A band gap of 3.06 eV, with a tolerance of 0.10 eV, is to be found among 11 crystals that contain zinc. Each candidate is calculated separately with mBJ in VASP. Structural relaxation was done separately with PBE, and the relaxed structures were used as input.

The known values of mean atomic mass for all candidates are given in the following table.

| candidate | mean atomic mass (u) |
|---|---|
| ZnCdSn2O6 (R3) | 51.1 |
| ZnHgTeSe (Pmm2) | 118.1 |
| ZnPbAsP (I2_12_12_1) | 94.6 |
| V2Zn2O7 (C2/m) | 31.3 |
| TiZnO3 (R-3) | 32.2 |
| Zn4CdTe4S (Imm2) | 91.6 |
| Zn6Hg2SeS7 (P3m1) | 68.6 |
| ZnHg2Te3 (Imm2) | 141.6 |
| Zn5Cd3Se3S5 (Cm) | 66.3 |
| ZnGa2Cd2GeO8 (Cm) | 45.0 |
| Zn5Te3Se2 (R3m) | 86.8 |

For crystals that contain zinc, earlier results show that a higher mean atomic mass mostly goes with a smaller band gap. This was used to guide the choice.

The search begins with ZnGa2Cd2GeO8. Its band gap comes out as 2.34 eV. To bring the result up, V2Zn2O7 was tried, having a lower mean atomic mass of 31.3 u. It gives 2.98 eV. This crystal is thus the one that was sought, found after two runs.